Which of 10 crystals that contain zirconium had a density of 7.209 g/cm³, within 0.300 g/cm³? To find out, we calculated the density of one candidate at a time, using PBEsol in VASP.

For every candidate, the mean atomic mass was known in advance. It is given in the table below.

```
candidate            mean atomic mass (u)
ZrTiNi2Sn2 (P-4m2)                   82.3
BaZr2PbO6 (P4/mmm)                   62.3
Zr2Al4C5 (R-3m)                      31.9
ZrRuBi (P-62m)                      133.8
Zr7V (P-6m2)                         86.2
Zr2HfTaNb4W4 (Pmm2)                 137.4
BaSrZrRuO6 (Pmmm)                    51.3
ZrSi2Ge4SnO16 (Cm)                   33.9
Zr2Hf2NbN5 (Cm)                      70.2
K2ZrSb2S6 (P-3)                      55.0
```

From earlier results we knew that, for crystals that contain zirconium, the density mostly rose with the mean atomic mass. So when we needed a higher density, we looked at candidates with a higher mean atomic mass.

The first candidate was ZrTiNi2Sn2, and its density came out as 7.683 g/cm³. We were above the target. Following the rule of thumb, we tried Zr2Hf2NbN5, whose mean atomic mass of 70.2 u is lower. The result was 10.275 g/cm³. Here the rule of thumb failed: the result for Zr2Hf2NbN5 was further from the target than before. Other things besides the mean atomic mass played a part, so we went on. We were above the target. Following the rule of thumb, we tried Zr2Al4C5, whose mean atomic mass of 31.9 u is lower. The result was 4.445 g/cm³. A straight line through the last two results gave about 50.1 u for the mean atomic mass we needed. The closest candidate still available was BaSrZrRuO6, at 51.3 u, and it gave 6.422 g/cm³. We drew a straight line through the last two results. It reached the target at a mean atomic mass of about 59.0 u, so we took BaZr2PbO6, the closest remaining candidate at 62.3 u. It gave 7.170 g/cm³. The value lay within the tolerance, so this crystal was the one, and the search was complete after five runs.